For TiS (NiAs type), we search for the shear strain between [11-20] and [1-100] that yields a mean nearest-neighbour distance of 2.4445 Å within 0.0005 Å, running PBEsol calculations in the unnamed code. Runs are available at 0, +1.5, +3 and +4.5 % and at no other settings.

The search starts at 0 %, where the result is 2.4483 Å.
With the first run at the edge of the range and its value too high, every remaining candidate lies on one side. The search turns to +3 % and obtains 2.4408 Å.
A straight line through the last two runs reaches the target at about +1.5 %. The nearest available setting is +1.5 %, and it gives 2.4444 Å.
With this result inside the tolerance, the search concludes.